## Selection of a crystal with a prescribed bulk modulus from crystals of space group Pm

Calculations with PET-OMAD-S in UPET are used to find, among 11 crystals of space group Pm, one whose bulk modulus equals 194.65 GPa within 6.00 GPa. One candidate is calculated at a time. The volume per atom of each candidate is known from earlier calculations and is listed below.

| candidate | volume per atom (Å³) |
|---|---|
| AlGa2In5P8 | 23.4 |
| Sn2Pb2TeSeS2 | 28.0 |
| Ag3AuHg4Te4I4 | 33.2 |
| Si7GeC8 | 10.5 |
| AlB5Sb3N3 | 14.9 |
| ZrTiPd2Si4 | 15.4 |
| Mg6Te3Se2S | 28.8 |
| AlGa3Sb3P | 26.4 |
| Al3GaSb3P | 26.5 |
| BeCd2HgS4 | 21.7 |
| HfSi4GeN8 | 11.8 |

Among crystals of space group Pm, a larger volume per atom has mostly gone with a lower bulk modulus in earlier results, and the search uses this as a guide.

1. The first candidate is ZrTiPd2Si4, with a bulk modulus of 139.77 GPa.
2. Since the result is below target, Si7GeC8 is chosen for its smaller volume per atom of 10.5 Å³. It gives 208.79 GPa.
3. On a straight line through the last two points, the target corresponds to a volume per atom of approximately 11.5 Å³. The nearest remaining crystal, HfSi4GeN8 (11.8 Å³), gives 197.52 GPa.

The result is close enough to 194.65 GPa, so this is the crystal that was looked for. The search took three runs.